At which strain along [010] under uniaxial stress does the volume per atom of AlIn4P5 (Cm) reach 24.314 Å³, within 0.010 Å³? This is answered with PET-MAD-S 1.6 calculations in UPET 0.3.1. The accessible settings are limited to -2.25, -1.5, -0.75 and 0 %, and no intermediate values can be run.

Starting at -1.5 %, the result is 24.401 Å³. So far the result is too high, and stretching a crystal usually gives it more volume. This points to -2.25 % as the next setting, which yields 24.313 Å³. That result lies within the tolerance, so the search stops here after two runs.